This part looks for a crystal among 11 crystals of space group P-3m1 whose shear modulus is 46.91 GPa, with a tolerance of 3.00 GPa. Candidates are calculated one after the other with MACE-MPA-0, using MACE 0.3.16.

From previous calculations, the volume per atom is known for all of the candidates. These values are collected in the table.

\begin{tabular}{lr}
\hline
candidate & volume per atom (Å³) \\
\hline
Ta2NbSiC2 & 13.28 \\
GaIn2SbAs2 & 23.70 \\
CsKI2 & 53.05 \\
CoNiS2 & 13.08 \\
NaLiFe4O6 & 10.67 \\
Al3Co2 & 13.69 \\
HfMoN2 & 11.27 \\
FeNi4Pd & 12.07 \\
SnSiO4 & 22.27 \\
Fe5CoTe6 & 18.32 \\
Au2PtSnO4 & 15.26 \\
\hline
\end{tabular}

Earlier results for crystals of space group P-3m1 show that those with a larger volume per atom mostly have a lower value of the shear modulus. This was used to guide the choice of candidates.

For the first candidate, CoNiS2, the calculated shear modulus is 16.20 GPa.

The result lies below the target, so NaLiFe4O6 is tried next, as its volume per atom is smaller (10.67 Å³). It gives 45.49 GPa.

The result is within the tolerance, which means this crystal is the answer, found after two runs.